# NbMnC (Pnc2): the strain along [001] under uniaxial stress needed for a wanted maximum atomic spin moment

The aim is to find the strain along [001] under uniaxial stress at which NbMnC (Pnc2) has a maximum atomic spin moment of 1.629 μB, to within 0.020 μB. I use PBEsol in GPAW. The settings I can compute are limited to 0, +1.2, +2.4 and +3.6 %.

My first run is at +2.4 %. It gives 1.716 μB. Too high so far. I probe 0 % to see which way the value moves, and obtain 1.487 μB.

Fitting a straight line to the last two runs, I expect the target near +1.5 %. The run at +1.2 %, the nearest option, gives 1.624 μB. This result lies within the tolerance of the target, and I stop after three runs.